Which biaxial strain in the (001) plane gives Si2Ge (C2/c) a mean nearest-neighbour distance of 2.3409 Å, within 0.0020 Å, is the question here, and calculations with PET-OMAD-S in UPET 0.3.1 settle it. We restrict the runs to -3.6, -2.4, -1.2 and 0 %, and no intermediate settings are computed.

A first run at 0 % returns 2.3582 Å. The search now has a value that is too high. Because stretching a crystal usually moves its atoms apart, it turns to -2.4 %, and this run produces 2.3245 Å.

The two most recent runs define a straight line that meets the target at about -1.2 %. The run at -1.2 %, the nearest available setting, gives 2.3409 Å. This meets the target of 2.3409 Å within the tolerance, so no further runs are needed.